## The mean nearest-neighbour distance of BN (P6_3/mmc) as a function of biaxial strain in the (0001) plane

We searched for the biaxial strain in the (0001) plane that brings the mean nearest-neighbour distance of BN (P6_3/mmc) to 1.4391 Å within 0.0030 Å, calculating each setting with rVV10 in Quantum ESPRESSO 7.5. Calculations are available only at -2.4, -1.2, 0, +1.2 and +2.4 %, so the answer is limited to these settings.

A first calculation at +1.2 % yields 1.4719 Å.
The value so far is too high, and since stretching a crystal usually moves its atoms apart, the next run moved to -1.2 %, which gave 1.4370 Å.
With this the target of 1.4391 Å is met within the tolerance, and the search is complete.
To reach exactly 1.4391 Å, the interpolated setting would be about -1.06 %.